We look for the thickness of a film with (001) faces that brings the band gap of Hg (bcc) to 1.0 eV within 0.1 eV, using r2SCAN+D3(BJ) in GPAW 26.7.0. The structures come from a prior relaxation with PBE. Runs are possible at 3.8, 5.7, 7.6 and 9.4 Å, and at no other setting.

A first run at 7.6 Å returns 1.4 eV. That is too high, and one run does not show which way to go, so we try 3.8 Å. It gives 2.3 eV. The value drifts away from the target, so we switch to 9.4 Å. The result is 1.0 eV. We accept this result, since it falls within the tolerance around the target 1.0 eV. The search ends after three runs.

Below, the runs appear in the order in which we perform them.

| thickness (Å) | band gap (eV) |
|---|---|
| 7.6 | 1.4 |
| 3.8 | 2.3 |
| 9.4 | 1.0 |